Our task is to locate the biaxial strain in the (110) plane that brings the density of TiC (rock salt) to 5.08 g/cm³, within 0.01 g/cm³, by means of PBEsol calculations in the unnamed code. Runs may be carried out at -0.8, 0, +0.8 and +1.6 %, and at no other settings.

A first calculation at +0.8 % gives a value of 4.97 g/cm³. As the value found so far is too low and stretching a crystal usually lowers its density, the search continues with -0.8 %. The result at this setting is 5.08 g/cm³. This lies within the tolerance of the target, and the search ends here after two runs.